Goal of this workflow: a band gap of 0.761 eV (within 0.004 eV) for W3MoSe5S3 (Cm), reached by adjusting the biaxial strain in the (100) plane. Each run is a PBE+D3(BJ) calculation in GPAW. Calculations are possible at -1.6, -0.8, 0, +0.8 and +1.6 %, and at no other settings.

The first run, at +0.8 %, gives 0.703 eV. We are below the target, but one run does not give us a slope. At -0.8 %, the next run gives 0.739 eV. Going by a straight line through the two latest results, the target should be at roughly -1.78 %. So we take -1.6 %, the nearest available, and obtain 0.762 eV. Since the value is within the tolerance, the workflow stops at this point.